Task: find the share of In replaced by Cd at which the lattice parameter a of SrAl2InSb (P3m1) reached 4.3821 Å, within 0.0100 Å. Calculations were run with PBEsol in Quantum ESPRESSO. Settings available for the runs: 0, 33.3, 66.7 and 100 %. Nothing in between could be run.

The first run, at 0 %, gave 4.5112 Å. The first run had used a setting at one end of the range, and its result was too high. Only settings on one side were left, so 66.7 % came next. It gave 4.4135 Å. A linear estimate placed the target at about 88 %. The run was made at 100 % instead, as the nearest possible setting, and gave 4.3431 Å. Neither 66.7 % nor 100 % gave a result within the tolerance, although the target of 4.3821 Å fell between them and no setting lay between the two. The nearest result was 4.4135 Å, from 66.7 %. Interpolating linearly between them gave an estimate of about 82 %.